Selection among zinc-doped crystals that contain platinum by change in volume per atom

A crystal with a change in volume per atom of 0.560 % within 0.070 % is sought among 9 zinc-doped crystals that contain platinum. The calculations, performed one candidate at a time, employ SevenNet-0 in SevenNet 0.13.0. Previously calculated values of the distance to the site's neighbours are available for all candidates and are reported in the table that follows.

```
candidate,crystal structure,defect,mean distance to neighbours (Å)
PtSi,Pnma,"Zn-doped, cell of 32 atoms",2.7254
Pt5Rh3,I4/mmm,"Zn-doped, cell of 32 atoms",2.7624
MnPt,P4/mmm,"Zn-doped, cell of 32 atoms",2.7931
Al2Pt,antifluorite,"Zn-doped, cell of 24 atoms",2.6556
Pt4Si3Ge,Pm,"Zn-doped, cell of 32 atoms",2.6926
Pt2Si3,P6_3/mmc,"Zn-doped, cell of 30 atoms",2.6667
CoPtSi4,P4/mmm,"Zn-doped, cell of 24 atoms",2.5631
Fe4CoNi2Pt,P4/mmm,"Zn-doped, cell of 32 atoms",2.6506
NiPtSiGe,Pm,"Zn-doped, cell of 32 atoms",2.7026
```

Within zinc-doped crystals that contain platinum, a larger distance to the site's neighbours has mostly been found together with a smaller change in volume per atom in previous results, and this observation informs which candidate is examined next.

For the first candidate, Zn-doped NiPtSiGe, the calculation yields 0.265 %. This result is too low, so a crystal with a smaller distance to the site's neighbours is chosen next: Zn-doped Pt4Si3Ge, with a distance to the site's neighbours of 2.6926 Å. It gives −0.075 %. Contrary to the rule of thumb, Zn-doped Pt4Si3Ge moved the result away from the target. Evidently the distance to the site's neighbours does not account for everything, and the search goes on. With the result too low, Zn-doped Al2Pt is selected for its smaller distance to the site's neighbours (2.6556 Å). Its calculated value is 0.523 %. This identifies the crystal sought, and no further candidates need to be examined.